This search covers 12 films that contain aluminium. The target surface energy is 1.7 J/m², within 0.1 J/m². Candidates are calculated one after the other with MACE-MPA-0+D3(BJ) in MACE. Known values of mean nearest-neighbour distance from earlier calculations are given in the table for each candidate.

| candidate | crystal structure | film | mean nearest-neighbour distance (Å) |
|---|---|---|---|
| AlAs(001) | Pa-3 | 10.4 Å | 2.4113 |
| Al4GaAs5(100) | I-4 | 4.5 Å | 2.5682 |
| Al2CS(11-20) | P3m1 | 3.5 Å | 1.9867 |
| ScAlN2(11-20) | R-3m | 9.2 Å | 1.9981 |
| AlInO3(11-20) | R3c | 10.4 Å | 1.9189 |
| ScAl3Ga2N6(010) | C2/m | 8.9 Å | 1.9815 |
| AlN(001) | rock salt | 4.0 Å | 2.0066 |
| NbAlO4(010) | Pnc2 | 4.6 Å | 1.7754 |
| Al2GaSb3(11-20) | P3m1 | 6.5 Å | 2.6349 |
| Al4InSb4P(100) | I-4 | 4.8 Å | 2.6056 |
| AlIn5N6(10-10) | P31m | 15.6 Å | 2.0427 |
| Ga3AlN4(010) | Cm | 4.7 Å | 1.8617 |

Among films that contain aluminium, a larger mean nearest-neighbour distance mostly goes with a lower surface energy, according to earlier results. We use this to choose the next candidate.

AlN(001) is calculated first. The surface energy is 1.9 J/m².

Above the target. Next candidate: AlIn5N6(10-10), with a larger mean nearest-neighbour distance of 2.0427 Å. Result: 1.7 J/m².

With 1.7 J/m², AlIn5N6(10-10) meets the target. The search ends after two runs.